This section describes a search: at which pressure does the minimum optical phonon frequency of ZnSnAs2 (I-42d) come to 42.5 cm⁻¹, within 0.7 cm⁻¹? The calculations were done with PET-OMat-S, using UPET 0.3.1. We can run the calculation at 0, 1.5, 3 and 6 GPa, and at no other setting.

A first run at 1.5 GPa yields 54.7 cm⁻¹. The value is above the target. With only one point we cannot tell the direction, so we try 6 GPa next and get 42.6 cm⁻¹. The result lies within the tolerance, which completes the search after two runs.